# Volume per atom of V2CrInO8 (C2/m) as a function of biaxial strain in the (001) plane

We seek the biaxial strain in the (001) plane at which V2CrInO8 (C2/m) has a volume per atom of 12.29 Å³, to within 0.02 Å³. The volume per atom is calculated with PBEsol using VASP. Consider only -3, -2, -1 and 0 %, since runs at any other setting are not possible here.

We begin at 0 % and obtain 12.45 Å³.

With the value too high, the next setting is chosen on the side indicated by the fact that stretching a crystal usually gives it more volume. This is -1 %, and the result is 12.30 Å³.

The result is within the tolerance of the target value, so no further run is needed. The search took two runs.